My aim was to find a crystal among 10 crystals of space group C2/m with a formation energy of -0.53 eV/atom, allowing a deviation of 0.09 eV/atom. Each candidate was calculated separately with LDA in VASP.

For each candidate, the volume per atom is known from earlier calculations, as shown in the following table.

```
candidate  volume per atom (Å³)
TaNbV2O8                   10.6
CsYAl8                     21.4
W3Mo2                      15.4
NbAl6Mo                    15.0
TiWSi4                     13.4
Li2TaNbN4                  10.0
KYAl8                      20.4
BiAs6                      21.1
RbYAl8                     20.8
V2MnCrO8                   11.1
```

My choice was guided by a trend in earlier results for crystals of space group C2/m: those with a larger volume per atom mostly also have a higher formation energy.

I started with KYAl8, which gave -0.11 eV/atom. The value was too high. I therefore picked W3Mo2, with a smaller volume per atom of 15.4 Å³, and got -0.01 eV/atom. Against my expectation, W3Mo2 moved the result away from the target. So other things besides the volume per atom must play a role, and I carried on. To bring the result down, I went to TiWSi4, which has a smaller volume per atom (13.4 Å³). Its result was -0.48 eV/atom. That meets the target of -0.53 eV/atom within the tolerance, so this is the crystal I wanted, found after three runs.